The runs below search 10 crystals of space group P-43m for one whose maximum zone-centre phonon frequency without LO shift is 350.9 cm⁻¹, allowing 10.0 cm⁻¹ either way. Each run covers one candidate and uses PET-OMAD-S in UPET.

The search uses the mean atomic mass of each candidate, already known and given in this table.

| candidate | mean atomic mass (u) |
|---|---|
| NbCu3Te4 | 99 |
| Ga3AlAs4 | 67 |
| Hg4TeSe3 | 146 |
| NbCu3Se4 | 75 |
| Al4SbAs3 | 57 |
| Si5Ge3 | 45 |
| NbCu3S4 | 51 |
| Si7Sn | 39 |
| Cu3Hg3P4 | 92 |
| In7CuAu4 | 138 |

Within crystals of space group P-43m, previous results show an opposite trend between the two properties: as the mean atomic mass increases, the maximum zone-centre phonon frequency without LO shift mostly decreases. The next candidate is chosen with this in mind. The search begins with Si7Sn, which gives 476.2 cm⁻¹. Too high, so the next choice is NbCu3Se4, whose mean atomic mass is higher (75 u). The result is 307.9 cm⁻¹. Drawing a straight line through the last two points gives a mean atomic mass of roughly 66 u for the target, and the nearest remaining candidate, Ga3AlAs4 (67 u), yields 343.9 cm⁻¹. It matches the target of 350.9 cm⁻¹, so the search ends here.